Which of 10 crystals that contain aluminium has a formation energy of -0.5543 eV/atom, within 0.0800 eV/atom? We calculate the formation energy with PBEsol in VASP 6.6.1, one candidate at a time. The following table collects the volume per atom of each candidate from earlier calculations.

| candidate | volume per atom (Å³) |
|---|---|
| NbAlO4 (P2_1) | 9.77 |
| Al6Sn (C2/m) | 17.88 |
| Hf2Al3Cu (Cm) | 16.63 |
| AlCd3Au3As (Pmm2) | 18.43 |
| Al3In3Sb5N (Pm) | 27.42 |
| Ti2Al3IrRu4 (P4mm) | 13.61 |
| AlB5Sb6 (Cm) | 19.62 |
| Al4SbN3 (Cm) | 14.82 |
| AlGa4P5 (Imm2) | 20.18 |
| YAlBi2O6 (P4/mmm) | 13.18 |

For crystals that contain aluminium, earlier results suggest that a larger volume per atom usually goes with a higher formation energy. This helps us decide which candidate to try. Starting with AlB5Sb6, we get a formation energy of 0.3865 eV/atom. Too high. The next candidate should have a smaller volume per atom, so we take Al4SbN3, at 14.82 Å³, and get -0.7150 eV/atom. From a linear estimate through the last two points, the target lay near a volume per atom of 15.52 Å³. The nearest candidate left was Hf2Al3Cu, with 16.63 Å³. Its result was -0.4041 eV/atom. The search is now finished, and it has not found the crystal we were after. From the rule behind the search and the values computed so far, the volume per atom should fall between 14.82 Å³ and 16.63 Å³. Checking the remaining candidates shows that none of them is in this range. The nearest result came from Hf2Al3Cu, at -0.4041 eV/atom.